We want to find the share of Ti replaced by Hf at which Ti2SiGe (Pmmm) has a density of 6.623 g/cm³, give or take 0.300 g/cm³. To find it, we run PBE calculations in CP2K 2026.2. The available settings are limited to 0, 25, 50, 75 and 100 %.

The first calculation is done at 100 %. It comes out at 10.309 g/cm³. The value from the first run, made at one end of the range of settings, is too high. The remaining candidates all lie on one side of it. Taking 75 % next, we get 9.160 g/cm³.

A straight line through the last two runs reaches the target at about 20 %. The nearest setting available is 25 %, which gives 6.673 g/cm³. That is within the tolerance, so the search ends here.

The following table gathers every run described so far, listed in the order they were made.

```
share replaced (%)	density (g/cm³)
100	10.309
75	9.160
25	6.673
```